Find the strain along [100] under uniaxial stress for which the minimum direct gap of Ba2ScTaO6 (Pmm2) equals 2.1 eV, within 0.1 eV. The calculations use PBE and run in CP2K. Only the following settings can be computed: -3, -1.5, 0, +1.5 and +3 %.

At 0 %, the first calculation gives 1.8 eV. The value falls short of the target. A second point is needed to see the trend. At -1.5 % we get 1.9 eV. A straight line through the last two runs reaches the target at about -4.5 %. The nearest setting available is -3 %. It gives 2.1 eV. That is within the tolerance, and no further run is needed.